Which of these 15 crystals of space group P-3m1 reaches a Fermi velocity of 2.27 ×10⁵ m/s? A miss of up to 0.20 ×10⁵ m/s is allowed. We compute the Fermi velocity of one candidate after another, using PBEsol in VASP. Each candidate's volume per atom is already known from earlier work. Here they are.

```json
[
  {"candidate": "MnZnSe2", "volume per atom (Å³)": 18.72},
  {"candidate": "CrFeP2", "volume per atom (Å³)": 11.78},
  {"candidate": "MnZnTe2", "volume per atom (Å³)": 22.81},
  {"candidate": "TaAl", "volume per atom (Å³)": 16.94},
  {"candidate": "PtIr", "volume per atom (Å³)": 14.64},
  {"candidate": "HfTa", "volume per atom (Å³)": 19.60},
  {"candidate": "LiTiSe2", "volume per atom (Å³)": 17.69},
  {"candidate": "ZnNiSn2", "volume per atom (Å³)": 18.69},
  {"candidate": "MnPdTe2", "volume per atom (Å³)": 20.99},
  {"candidate": "AgSn3", "volume per atom (Å³)": 23.92},
  {"candidate": "CuAuSn2", "volume per atom (Å³)": 20.38},
  {"candidate": "TiTa2", "volume per atom (Å³)": 17.26},
  {"candidate": "CrAgTe2", "volume per atom (Å³)": 22.77},
  {"candidate": "AlInAs2", "volume per atom (Å³)": 20.53},
  {"candidate": "Co2Ru", "volume per atom (Å³)": 11.49}
]
```

Earlier results for crystals of space group P-3m1 show a pattern. Those with a larger volume per atom mostly have a higher Fermi velocity. This guides our choice.

The first candidate is MnPdTe2. Its Fermi velocity comes out at 5.35 ×10⁵ m/s.

Too high. The next candidate should have a smaller volume per atom. We take TaAl (16.94 Å³), which gives 4.21 ×10⁵ m/s.

This is above the target. Next comes PtIr, whose volume per atom is smaller: 14.64 Å³. It gives 4.03 ×10⁵ m/s.

That is too high. So we pick a crystal with a smaller volume per atom: CrFeP2, whose volume per atom is 11.78 Å³. It gives 2.30 ×10⁵ m/s.

The search ends here. This crystal is the one.